Question: which biaxial strain in the (11-20) plane brings the electronic permittivity of Zn2SiSnO6 (R3) to 4.08, within 0.01? We use r2SCAN calculations in the unnamed plane-wave code to find out. You can run the calculation at 0, +1.2, +2.4 and +3.6 %, but at no other setting.

We start at 0 %. The result is 4.04.

The result of the first run, at an end setting, is too low. This leaves settings on one side only. So +1.2 % is the next choice. It gives 4.08.

That meets the target of 4.08. No more runs are needed.